The task is to find which of 14 crystals of three elements has an effective electron mass of 1.38 mₑ, within 0.06 mₑ. We calculate the effective electron mass one candidate at a time with PBEsol in VASP. We already know the band gap of each candidate from earlier calculations, listed here.

```
candidate     structure  band gap (eV)
Sc2ZrO5          Cmc2_1            4.4
K2NaN9             C2/m            4.3
KHgSe              C2/m            0.7
TaIrSn     half-Heusler            0.9
Ti3SiO8            Immm            1.5
LiAlC          P6_3/mmc            1.9
Sc7GaN8            Pmm2            2.3
BaPb3Te4          Pm-3m            0.9
HfTi3O8              Pm            2.9
Mg3ZnS4            Cmmm            1.2
Mg4H7F             Amm2            3.7
Mg6Te5Se          P-3m1            0.4
NaIrS2            P-3m1            1.0
ZnGe3O7              C2            2.2
```

Earlier results show a trend within crystals of three elements. A larger band gap mostly comes with a larger effective electron mass, which points to the next candidate.

We start with Ti3SiO8, which gives 1.20 mₑ. Below target. Next comes LiAlC, with a larger band gap (1.9 eV), and the result is 0.32 mₑ. The value for LiAlC goes the wrong way despite its band gap. The rule of thumb has limits, and the search carries on. To raise the value, we pick a crystal with a larger band gap, K2NaN9 at 4.3 eV. It gives 1.41 mₑ. That value meets the target, which identifies this crystal and ends the search.